## Thickness of a film with (010) faces required for a target work function of HfTiN (Cmmm)

Target: a work function of 3.298 eV for HfTiN (Cmmm), within 0.008 eV, set by thickness of a film with (010) faces. Runs use PBEsol in SIESTA. Geometries come from a prior relaxation with PBE. The choice of setting is restricted to 3.8, 7.5, 11.3 and 15.1 Å.

A first run at 15.1 Å yields 3.143 eV.

Since the first run, at an extreme setting, came out too low, only the settings on one side remain. Setting 7.5 Å follows and gives 3.147 eV.

Right direction, too short a step. The next run, further on at 3.8 Å, gives 3.295 eV.

This meets the target within the tolerance, and no further runs are needed.